### Searching crystals with the hcp structure for a wanted elastic constant C11

Using PBE in GPAW 26.7.0, we calculate the elastic constant C11 of 9 crystals with the hcp structure one by one until we find an elastic constant C11 of 203.35 GPa within 7.00 GPa. Earlier calculations give the mean nearest-neighbour distance of each candidate, as listed in the table below.

| candidate | mean nearest-neighbour distance (Å) |
|---|---|
| Rh | 2.705 |
| Hf | 3.139 |
| Pd | 2.766 |
| Cu | 2.576 |
| Tl | 3.452 |
| Au | 2.924 |
| Ag | 2.931 |
| Mg | 3.159 |
| Zr | 3.183 |

For crystals with the hcp structure, earlier results suggest a simple rule: a larger mean nearest-neighbour distance usually means a lower elastic constant C11. We let this rule steer the search. We start with Tl and obtain 29.66 GPa. As the value falls short of the target, the next candidate is chosen with a smaller mean nearest-neighbour distance. This is Ag (2.931 Å), which yields 139.04 GPa. Drawing a straight line through the last two results, we expect the target at a mean nearest-neighbour distance of roughly 2.625 Å. We take Cu (2.576 Å) and obtain 205.30 GPa. So this is the crystal we were looking for.